# Tuning the mean nearest-neighbour distance of Cs2AgBiCl6 (Fm-3m) through the biaxial strain in the (111) plane

The question was at which biaxial strain in the (111) plane the mean nearest-neighbour distance of Cs2AgBiCl6 (Fm-3m) reached 2.91 Å, within 0.01 Å. We answered it with PBE calculations in VASP. We could run the calculations at -3.6, -2.4, -1.2 and 0 % and at no other settings.

We started at -1.2 %. The result was 2.95 Å.

Stretching a crystal usually moves its atoms apart. The value so far was too high, so this fixed the side to search. We ran -2.4 % and obtained 2.93 Å.

The linear estimate from the last two runs was about -3.6 %. The nearest setting we could use was -3.6 %. There the value was 2.91 Å.

This was within the tolerance. The search stopped.